The goal is a band gap of 0.996 eV for NbPb2BiO6 (Pmm2), give or take 0.020 eV. The question is what pressure gets there. We use rev-vdW-DF2 calculations in VASP 6.6.1 to find out. Runs were possible at a fixed set of settings only. These were 0, 2, 4 and 6 GPa.

The first run is at 0 GPa. It gives 1.371 eV.
With 4 GPa, the value is 1.105 eV. This setting comes next because the first run, at one end of the range, gave a value that was too high. Only one side was left to try.
A linear estimate from the last two results points to about 5.6 GPa. We run the closest setting, 6 GPa, and get 0.993 eV.
That meets the target of 0.996 eV, so the search is over.